For ZnS (zinc blende), the pressure is varied until the band gap equals 2.334 eV within 0.010 eV. Each run uses WC in Elk 10.4.9. Structural relaxation was done in advance, with PBEsol. The settings at which a run can be performed are 0, 1.5, 3, 4.5 and 6 GPa, and no intermediate values are available.

The search starts at 0 GPa, which gives 2.047 eV. Because the starting setting lies at the edge of the range and its result is too low, the remaining settings all lie on one side. Of these, 1.5 GPa is run next and yields 2.126 eV. The last two runs define a straight line that meets the target at about 5.4 GPa. At 6 GPa, the nearest setting available, the result is 2.335 eV. The value is within the tolerance. The search ends.